Target: formation energy of −1.357 eV/atom, within 0.100 eV/atom, among 15 crystals of four elements. Method LDA, program VASP, one candidate per run.

Already available for all candidates is the mean atomic mass:

```
candidate	structure	mean atomic mass (u)
YScInN3	Imm2	48
MgCd2HgSe4	I-42m	96
ScInCu2O4	P-3m1	44
Fe3Co4Pd4Pt	Pmm2	85
In4SeSO4	P-6m2	63
HfCrW2N2	P4mm	104
Ca2TiBiO6	Fm-3m	43
TaPb2BiO6	R-3	90
LaYSc2O6	Cm	41
SrCuSO	Pm	50
SrHfMn2Ga10	Pmmm	77
BaTiAg2Sb4	P4mm	111
Ti2TaPt3Rh6	Pmm2	123
LaScAl2O6	Imm2	33
InGeSbSe4	I-4m2	89
```

Among crystals of four elements, earlier results indicate that a higher mean atomic mass mostly goes with a higher formation energy. The choice of candidates was guided by this.

Starting with SrHfMn2Ga10, a formation energy of −0.241 eV/atom is obtained.

This is too high, so a crystal with a lower mean atomic mass is taken next: SrCuSO, with 50 u. It gives −1.535 eV/atom.

Since the result is too low, In4SeSO4 follows, its mean atomic mass being higher at 63 u. It gives −1.376 eV/atom.

With this result the search ends, since this crystal is the one being looked for.